## Finding the biaxial strain in the (110) plane at which Li2O (antifluorite) reaches a wanted maximum zone-centre phonon frequency without LO shift

Using UPET 0.3.1 with PET-MAD-S 1.6, we search for the biaxial strain in the (110) plane at which the maximum zone-centre phonon frequency without LO shift of Li2O (antifluorite) equals 554.4 cm⁻¹, allowing 0.7 cm⁻¹. Runs can be performed at 0, +1.2, +2.4 and +3.6 %, but not at any intermediate setting.

We start at 0 %, which gives 562.6 cm⁻¹.
The first run used an end setting of the range and gave a value that is too high, so only settings on one side remain. We therefore continue with +1.2 %, which gives 559.9 cm⁻¹.
A linear estimate from the last two results points to about +3.6 %, so we run at +3.6 % and obtain 549.3 cm⁻¹.
Fitting a straight line to the last two runs gives about +2.4 %. Running at +2.4 %, the nearest setting, yields 554.9 cm⁻¹.
That result meets the target of 554.4 cm⁻¹ within the tolerance, and we stop after four runs.